Search over strain along [11-20] under uniaxial stress for a given volume per atom of MnBi2Te4 (R-3m)

For MnBi2Te4 (R-3m), the strain along [11-20] under uniaxial stress is varied until the volume per atom is within 0.020 Å³ of 30.770 Å³. The runs use PET-OMat-S+D3(BJ) in UPET 0.3.1. Only the following settings can be computed: 0, +1.5, +3 and +4.5 %.

A first run at +3 % yields 30.916 Å³. The value so far is too high. Since stretching a crystal usually gives it more volume, the next setting is +1.5 %, which gives 30.782 Å³. With 30.782 Å³ at +1.5 %, the target is reached. In total, two runs were needed.